The aim is to find, among 11 crystals of the Cu3Au type, a crystal whose elastic constant C12 is 184.41 GPa to within 5.00 GPa. Each candidate is calculated in turn with r2SCAN using VASP.

The table below lists the mean nearest-neighbour distance for each candidate, taken from earlier calculations.

| candidate | mean nearest-neighbour distance (Å) |
|---|---|
| ZrCo3 | 2.633 |
| Cu3Pt | 2.608 |
| NiCu3 | 2.508 |
| La3In | 3.590 |
| MnPt3 | 2.766 |
| NiAu3 | 2.818 |
| NbCd3 | 3.026 |
| AlCu3 | 2.578 |
| ThSn3 | 3.355 |
| NiAg3 | 2.800 |
| Ni3Ge | 2.501 |

In earlier results for crystals of the Cu3Au type, those with a larger mean nearest-neighbour distance have mostly had a lower elastic constant C12, and this guides the choice here.

ZrCo3 was calculated first and gives an elastic constant C12 of 202.06 GPa.

Being too high, this calls for a candidate with a mean nearest-neighbour distance that is larger. MnPt3, at 2.766 Å, gives 182.82 GPa.

This is the one we were after, which ends the search after two runs.